# Searching crystals that contain sulfur for a wanted minimum direct gap

Our aim was to find a candidate among 12 crystals that contain sulfur with a minimum direct gap within 0.1 eV of 2.5 eV. The calculations were done one crystal at a time in VASP with LAK. Before these calculations, the crystal structures had been relaxed with r2SCAN.

We already have the mean atomic mass for all candidates. It is given in the following table.

```
candidate          mean atomic mass (u)
AlS (Pnnm)                        29.52
Mg2SnSe2S (I4mm)                  59.55
MgZn3S4 (Pm)                      43.59
Cd4Te2SeS (Pm)                   101.98
MgCd2S3 (P6_3mc)                  57.55
CdS (P3m1)                        72.23
ZnHgSeS (P3m1)                    94.25
MgZn4S5 (R3m)                     44.61
Be4CdSe2S3 (R3m)                  40.26
Pb8SeS7 (P2/m)                   122.56
Rb2CdSeSO6 (R-3m)                 44.58
GaInTeS (Fmmm)                    86.05
```

Earlier results for crystals that contain sulfur show that those with a higher mean atomic mass mostly have a smaller minimum direct gap. We used this to guide which candidate to try.

The first candidate is ZnHgSeS, and its minimum direct gap comes out as 1.0 eV. The result is too low. Mg2SnSe2S, with a mean atomic mass of 59.55 u, is a candidate with a lower mean atomic mass, and it gives 0.2 eV. Against our rule of thumb, Mg2SnSe2S ends up further from the target. This shows that the mean atomic mass is not the only thing that counts, so we continued the search. To bring the value up I need a lower mean atomic mass, so I calculate AlS (29.52 u) and find 2.5 eV. This matches 2.5 eV within the tolerance, so the search is over.